This search looks for the strain along [001] under uniaxial stress that gives BN (zinc blende) a phonon-limited electron mobility at 300 K of 1101 cm²/(V s), with a tolerance of 8 cm²/(V s). All runs use PBEsol in Quantum ESPRESSO. For the mobility, the bands were fitted to HSE06 in VASP, and the electron–phonon couplings come from a GGA in Quantum ESPRESSO. Runs are available only at 0, +1.2, +2.4 and +3.6 %.

The first run, at 0 %, gives 1146 cm²/(V s). The starting setting lay at the limit of the range, and its value exceeded the target. All remaining candidates lay on one side of it. +2.4 % was tried next and gave 1038 cm²/(V s). A straight line through the last two runs reaches the target at about +1.0 %. The nearest available setting, +1.2 %, gives 1103 cm²/(V s). The value is close enough to the target, so no further run is needed. The search took three runs.